Using r2SCAN in the unnamed plane-wave code, I look for the strain along [1-100] under uniaxial stress at which the density of K3NaSe2O8 (P-3m1) equals 3.153 g/cm³, within 0.005 g/cm³. Keep in mind that the calculations cover just -3, -1.5, 0, +1.5 and +3 %. Values in between were not computed.

My first run, at 0 %, gives 3.204 g/cm³. With the value too high, I look at what we know: stretching a crystal usually lowers its density. This points me to +3 %, and that run gives 3.150 g/cm³. That is within the tolerance, which ends the search. Between the runs, an interpolation puts the exact value of 3.153 g/cm³ at about +2.83 %.